At which strain along [0001] under uniaxial stress does HfTi2Nb2N5 (R3m) reach a transverse strain of 0.748 %, within 0.070 %? This is answered with MACE-MPA-0 calculations in MACE. Only the settings -2, -1, +1 and +2 % are available for calculation.

The first run, at +2 %, gives -0.708 %. The search has so far given a value that is too low. We used the fact that a crystal that is stretched in one direction usually shrinks across it to choose the next setting. That setting is -1 %. The result is 0.370 %. A linear estimate gives about -2.1 %. The nearest setting that can be used is -2 %. It gives 0.742 %. The deviation from 0.748 % is within the tolerance. In total, the search took three runs.